The task was to find, by calculation with PET-MAD-S 1.6 in UPET, the pressure at which SiO2 (P6_222) has a lattice parameter c of 5.4968 Å within 0.0030 Å. Keep in mind that we can run it at 0, 2.5, 5 and 10 GPa, and at no other setting.

The first run, at 0 GPa, gave 5.5382 Å.

The value so far is too high. Since pressure usually shortens the lattice parameters, the next setting belongs on the side that corrects this, so I tried 5 GPa, which gives 5.4974 Å. That meets the target within the tolerance, so there was no need to go further. In all, the search used two runs.